## Dependence of the shear modulus of Si5Sn3 (Pm) on share of Sn replaced by Ge

Calculations with GFN1-xTB, performed in tblite 0.8.0, are used to determine the share of Sn replaced by Ge at which Si5Sn3 (Pm) attains a shear modulus of 27 GPa, within 1 GPa. Runs are restricted to the settings 0, 33.3, 66.7 and 100 %.

At 100 %, the first run yields 41 GPa. At the limit of the range the value obtained was higher than required. The search therefore moves inward to 33.3 %, for which the calculation gives 33 GPa. The next run continues in the same direction, to 0 %, as the last step did not go far enough. It gives 28 GPa. This satisfies the tolerance. In total the search comprised three runs.

The runs described above are listed in the following table in the order in which they were carried out.

| share replaced (%) | shear modulus (GPa) |
|---|---|
| 100 | 41 |
| 33.3 | 33 |
| 0 | 28 |